Target: a minimum direct gap of 1.11 eV, within 0.03 eV. Candidates: 13 crystals that contain tin. Each is calculated in turn with LDA in FLEUR MaX-R8.1. Structures were not relaxed in this step. They had been relaxed beforehand with r2SCAN+D3(BJ). The table lists the known mean atomic mass of each candidate.

```
candidate,mean atomic mass (u)
GeSn2Se6 (P-31m),87
Sn2SeS3 (Cm),69
HfSnSe2S2 (P3m1),87
ZnSn5O6 (Pmm2),63
SnS2 (P6_3mc),61
SnSeS (P6_3mc),77
HfSnSe3S (P3m1),94
SnO (Pmn2_1),67
SnSe2 (CdI2 type),92
ZnSnO2 (P4/nmm),54
SnO (Cmce),67
Sn3Se4S2 (C2/m),82
Sn3Se2S4 (C2/m),71
```

Guide for the search: earlier results for crystals that contain tin. In these, the minimum direct gap is mostly smaller where the mean atomic mass is higher.

1. The first calculation is for SnS2. The result is 1.36 eV.
2. The value lies above the target. So the next candidate should have a higher mean atomic mass. Sn2SeS3 is chosen, at 69 u. Its result is 1.10 eV.

This crystal matches the target of 1.11 eV. The search is complete after two runs.